Which of 10 point defects in crystals that contain oxygen has a substitution energy of 4.44 eV, within 0.20 eV? We calculate the substitution energy one candidate at a time with PBE in GPAW 26.7.0. For each candidate, the change in volume per atom is known from earlier calculations and appears below.

```
candidate  crystal structure                                                               defect  change in volume (%)
Co3O4                  Fd-3m                                           Al-doped, cell of 28 atoms                -0.495
Zr3HfO8                 Amm2                                           Nb-doped, cell of 24 atoms                -0.718
Ta2O5                   Cmmm                                           Mo-doped, cell of 28 atoms                -0.084
Cu2H2SO                   Pm  As-doped, +0.8% biaxial strain in the (001) plane, cell of 24 atoms                 1.252
SrTiO3      cubic perovskite                                           Pb-doped, cell of 35 atoms                 0.301
Al3BiO6                   R3                                           Sn-doped, cell of 40 atoms                -0.703
MgHfAl2O6               Imm2                                           Bi-doped, cell of 40 atoms                 2.853
ScTa2AlO8               Imm2                                            P-doped, cell of 36 atoms                 3.022
AlAuO2              P6_3/mmc                                           Zn-doped, cell of 32 atoms                 0.984
Y2SiGeO7                  Cm                                            N-doped, cell of 33 atoms                 0.808
```

In earlier results for point defects in crystals that contain oxygen, change in volume per atom and substitution energy mostly rise together: a larger change in volume per atom tends to mean a higher substitution energy.

1. We start with Mo-doped Ta2O5, whose substitution energy comes out as 3.54 eV.
2. With the result below the target, the next choice is N-doped Y2SiGeO7, which has a larger change in volume per atom of 0.808 %. Its result is 5.15 eV.
3. From a straight line through the last two points, the target should sit at a change in volume per atom of about 0.415 %. Pb-doped SrTiO3, at 0.301 %, is the closest one left and gives 4.32 eV.

The search stops at Pb-doped SrTiO3, which gives 4.32 eV and so meets the target. It took three runs.